### A target effective hole mass and where to find it among crystals of space group P-4m2

The task is to find, among 10 crystals of space group P-4m2, one with an effective hole mass of 0.31 mₑ (within 0.04 mₑ). Candidates are calculated one by one using SCAN in VASP. Here is the band gap of each candidate, from earlier calculations.

```
candidate	band gap (eV)
Al3GaSb4	0.97
Sc2Au2GeSn	0.43
Al3BSb4	0.34
ScInN2	1.56
NaMgCuTe2	1.43
MgZnO2	2.46
InBN2	1.08
HfSnO4	2.58
InAlSb2	0.68
Al3InSb4	1.12
```

The choice is guided by earlier results for crystals of space group P-4m2. There, crystals with a larger band gap mostly had a larger effective hole mass. We start with Al3BSb4 and get 0.16 mₑ. That is too low, so next is a crystal with a larger band gap. This is Sc2Au2GeSn, at 0.43 eV, and it gives 0.26 mₑ. The last result sits below the target. Next comes InAlSb2, with its larger band gap of 0.68 eV, and it gives 0.10 mₑ. This time the band gap misled, and the result for InAlSb2 moved away from the target. The search goes on. Since the result is too low, we turn to InBN2, which has a larger band gap (1.08 eV). It gives 0.34 mₑ. This crystal meets the target, and we stop.